For Hf4CoCu (C2/m) we search for the strain along [010] under uniaxial stress that gives a mean nearest-neighbour distance of 2.7767 Å within 0.0006 Å. Each run is a MACE-MPA-0 calculation in MACE 0.3.16. Only -1.5, -0.75, 0, +0.75 and +1.5 % are available as settings for a run.

Starting point: +0.75 %, which gives 2.7856 Å.

The current result is too high. It helps to recall that stretching a crystal usually moves its atoms apart. Following that, we moved to -0.75 %, with a result of 2.7795 Å.

From the last two runs, a straight line predicts the target at roughly -1.44 %. The nearest setting on offer is -1.5 %. It yields 2.7764 Å.

This is close enough to the target of 2.7767 Å, and the search stops after three runs.

For reference, here are all the runs from this entry, in the order they were done.

| strain (%) | mean nearest-neighbour distance (Å) |
|---|---|
| 0.75 | 2.7856 |
| -0.75 | 2.7795 |
| -1.5 | 2.7764 |